Finding a crystal with a chosen maximum zone-centre phonon frequency without LO shift among crystals of space group P6_3/mmc that contain germanium

We have 8 crystals of space group P6_3/mmc that contain germanium and want one with a maximum zone-centre phonon frequency without LO shift of 361.96 cm⁻¹, give or take 4.00 cm⁻¹. The maximum zone-centre phonon frequency without LO shift is calculated with PET-MAD-S 1.6, using UPET, for one crystal at a time.

The mean atomic mass of all candidates is known beforehand and is given in the table.

```
candidate  mean atomic mass (u)
Ge                           73
IrSiGe                       98
TaGe                        127
Ti3AlGe2                     53
Ti3SiGe2                     53
IrRuGe                      122
TiGe                         60
Li9Ge4                       27
```

Earlier results for crystals of space group P6_3/mmc that contain germanium show that those with a higher mean atomic mass mostly have a lower maximum zone-centre phonon frequency without LO shift. We use this to guide the choice. For IrSiGe, our first candidate, the calculation gives 282.64 cm⁻¹. We fell short, so next comes Ti3AlGe2, whose mean atomic mass of 53 u is lower. Its result is 364.39 cm⁻¹. That is within the tolerance, so this crystal is the one we wanted.